**Searching crystals that contain fluorine for one with the wanted minimum direct gap**

I looked for one of 13 crystals that contain fluorine with a minimum direct gap of 3.64 eV within 0.20 eV, calculating the candidates one by one with LDA in FLEUR. The crystal structures themselves come from an earlier relaxation with PBEsol. For guidance, the table below gives the known mean atomic mass of each candidate.

```
candidate	structure	mean atomic mass (u)
Pb3IF5	Cmc2_1	94
ZrNF	half-Heusler	41
LiF	rock salt	13
Cs3RbF4	Im-3m	70
InF3	R-3c	43
NaLi2F3	P2/m	16
BaCuSeF	P4/nmm	75
Cs2HgF4	I4/mmm	77
SrHF	half-Heusler	36
LaOF	R-3m	58
KCdF3	cubic perovskite	42
HfNF	half-Heusler	70
PbF2	Pnma	82
```

Past results for crystals that contain fluorine show the mean atomic mass and minimum direct gap moving in opposite directions for the most part, with a higher mean atomic mass generally meaning a smaller minimum direct gap. That shaped the order of the search.

First up was NaLi2F3, at 7.36 eV.

With the result too high, I turned to Cs3RbF4, which has a higher mean atomic mass (70 u), and obtained 5.94 eV.

Too high, so I moved to a crystal with a higher mean atomic mass, namely Pb3IF5 (94 u), which gave 3.46 eV.

So this is the crystal in question, and the search ended after three runs.